## Finding the pressure that gives KAg2PS4 (I-42m) a chosen band gap

The aim here is to find the pressure that gives KAg2PS4 (I-42m) a band gap of 0.89 eV, within 0.01 eV. All runs use PBEsol, in ABINIT. Values can be obtained at 0, 2, 4 and 6 GPa, but not in between.

At 2 GPa, the first run gives 1.04 eV. This is too high. One run does not show which way to go. So a second run is made at 6 GPa. It gives 0.89 eV. The search ends here. At 6 GPa, the value is 0.89 eV, within the tolerance. It took two runs.